The aim is to find which of 11 crystals that contain titanium has a formation energy of -1.886 eV/atom, within 0.090 eV/atom. The formation energy is calculated for one candidate at a time with PBE in GPAW 26.7.0. The table below lists the mean nearest-neighbour distance of each candidate, taken from earlier calculations.

```
candidate,structure,mean nearest-neighbour distance (Å)
TiFeSb,half-Heusler,2.58
TiTe,rock salt,2.85
TiTa7,P2/m,2.86
TiZn,CsCl type,2.72
TiIn3O6,R3,2.08
TiMnCo2,Heusler,2.53
Ti2Pt2SiGe,R3m,2.55
TiSi3O8,C2,1.65
TiRe7,P2/m,2.65
Ti8Si7Ge,P2/m,2.63
TiNbMo2O10,P4mm,1.76
```

The choice was guided by earlier results for crystals that contain titanium, in which a larger mean nearest-neighbour distance mostly comes with a higher formation energy.

The first candidate is Ti2Pt2SiGe, with a formation energy of -0.889 eV/atom. The result is too high, so a crystal with a smaller mean nearest-neighbour distance is chosen next: TiIn3O6, with 2.08 Å. It gives -1.830 eV/atom. This crystal is therefore the one that was looked for.